We need the biaxial strain in the (001) plane that brings the mean nearest-neighbour distance of HfTi3C2N2 (Pmmm) to 2.119 Å, within 0.002 Å. Runs are made with GFN1-xTB in tblite. Runs are possible at -1, -0.5, 0, +0.5 and +1 % only.

Run 1 at 0 % gives 2.105 Å. The value so far is too low. Since stretching a crystal usually moves its atoms apart, the next setting is +0.5 %. It gives 2.112 Å.

A straight line through the last two runs reaches the target at about +1.00 %. The nearest available setting is +1 %. It gives 2.119 Å. The result is close enough to 2.119 Å. The search ends here, after three runs.